Mean nearest-neighbour distance across crystals of space group P3m1 that contain tin and choice of a crystal with the wanted value

Using UPET with PET-MAD-S 1.6, the mean nearest-neighbour distance was computed candidate by candidate to find which of 11 crystals of space group P3m1 that contain tin comes to 2.6730 Å within 0.0300 Å. Already available for all candidates is the mean atomic mass, as listed here.

| candidate | mean atomic mass (u) |
|---|---|
| Cu2AgSn | 88.42 |
| Si6SnPb9 | 134.50 |
| CuAgAu4Sn6 | 139.30 |
| GeSn2Te2Se | 107.37 |
| Ge2SnTe2Se | 99.69 |
| Si2Sn3C3 | 56.04 |
| Si3Ge2Sn3C4 | 52.81 |
| ZnSnAs2 | 83.48 |
| SiSnPb4 | 162.60 |
| Si2Ge3Sn | 65.46 |
| Si3Sn4C | 71.39 |

For crystals of space group P3m1 that contain tin, earlier results indicate that the mean nearest-neighbour distance is mostly larger where the mean atomic mass is higher. This relation was used to choose candidates. The first candidate is SiSnPb4, with a calculated mean nearest-neighbour distance of 2.8168 Å. The value lies above the target. The search therefore moves to CuAgAu4Sn6, whose mean atomic mass of 139.30 u is lower, and obtains 2.7631 Å. The linear estimate based on the last two results is a mean atomic mass of about 100.21 u. Of the candidates not yet calculated, Ge2SnTe2Se (99.69 u) lies nearest and yields 2.8291 Å. This step, to Ge2SnTe2Se, took the result away from the target despite the rule of thumb, and the mean atomic mass is therefore not all that matters. As the value is above the target, ZnSnAs2 is chosen next for its lower mean atomic mass of 83.48 u, and it gives 2.5181 Å. A linear estimate from the last two results places the target near a mean atomic mass of 91.55 u, so Cu2AgSn, at 88.42 u the closest among those left, is calculated next. It yields 2.6537 Å. Hence this crystal is the one being looked for, and no further candidates need to be examined.